The question is which of these 14 crystals of two elements has a volume per atom of 35.34 Å³, within 1.00 Å³. The volume per atom is calculated with MACE-MPA-0+D3(BJ) in MACE, one candidate at a time. For each candidate the mean atomic mass is already available, as listed here.

```
candidate          mean atomic mass (u)
GeO2 (I4_1/amd)                      35
HfO2 (Pnma)                          70
Al2O3 (Pbcn)                         20
SnS2 (P6_3mc)                        61
CsCl (CsCl type)                     84
TiO2 (P6_3/mmc)                      27
GeO2 (rutile)                        35
BeS (zinc blende)                    21
BiTe (P-3m1)                        168
SiO2 (P4_12_12)                      20
ZnO (rock salt)                      41
SnO2 (C2/c)                          50
NiBr2 (R-3m)                         73
SiC (zinc blende)                    20
```

Earlier results for crystals of two elements show that those with a higher mean atomic mass mostly have a larger volume per atom. That guides the choice of the next candidate.

1. For GeO2 (I4_1/amd), the first candidate, the result is 10.62 Å³.
2. Since the value falls short, a candidate with a higher mean atomic mass comes next. That is CsCl (84 u), which gives 35.27 Å³.

The value is acceptably close to 35.34 Å³, which makes this crystal the answer.